## Setting the density of Sr2MgNb2PbO9 (P-3m1) by adjusting the pressure

Problem: at which pressure does the density of Sr2MgNb2PbO9 (P-3m1) reach 6.271 g/cm³, within 0.040 g/cm³? I answer this with PBE calculations in the unnamed code. The settings available to me are 0, 5, 10, 15 and 20 GPa, and nothing in between.

The first run, at 0 GPa, gives 6.153 g/cm³.

The result is too low. I know that pressure raises the density, so the next setting is 5 GPa. It gives 6.366 g/cm³. Between the neighbouring settings 0 GPa and 5 GPa the result passes the target of 6.271 g/cm³, but neither comes close enough. The nearest is 5 GPa at 6.366 g/cm³. Interpolating linearly, I estimate the target would be reached at about 2.8 GPa.